Target: a band gap of 4.130 eV, within 0.100 eV. Candidates: 11 crystals that contain zinc. Method: PBE in Quantum ESPRESSO, one candidate per run. Known values of formation energy from earlier calculations:

\begin{tabular}{lrr}
\hline
candidate & structure & formation energy (eV/atom) \\
\hline
Sr4MgZnB4O12 & C2/m & -2.67 \\
ScZn4InO7 & P6\_3/mmc & -1.81 \\
Zn3CdS4 & P3m1 & -0.77 \\
Mg6ZnSe7 & R-3m & -1.11 \\
Li2ZnO2 & P2\_1/c & -1.60 \\
MgSc4ZnN4F4 & F-43m & -2.10 \\
Ba2ZnBiP & Ima2 & -0.81 \\
Zn3PbTe4 & P3m1 & -0.37 \\
MgHf2ZnO6 & R3 & -2.90 \\
MgZn2Br6 & P-3m1 & -0.92 \\
Zn5Cd2Te6S & R3m & -0.45 \\
\hline
\end{tabular}

The choice follows a trend from earlier results for crystals that contain zinc: where the formation energy is higher, the band gap is mostly smaller.

1. First, Zn3PbTe4: the band gap is 0.793 eV.
2. Since the value is too low, we try Sr4MgZnB4O12. Its formation energy of -2.67 eV/atom is lower. The result is 4.140 eV.

This crystal matches the target of 4.130 eV. No further candidates are needed.